The target is a density of 9.450 g/cm³ for NiCu (Pmmn), with a tolerance of 0.010 g/cm³. The biaxial strain in the (001) plane is varied, and each setting is calculated with PBEsol in SIESTA 5.4.2. Only the values -0.75, 0, +0.75 and +1.5 % can be sampled in the calculations.

The search begins at 0 %, which gives 9.378 g/cm³. The last value was too low. It is known that stretching a crystal usually lowers its density. This points to -0.75 % as the next setting. The run gave 9.446 g/cm³. This result lies close enough to the target of 9.450 g/cm³. The search stops after two runs.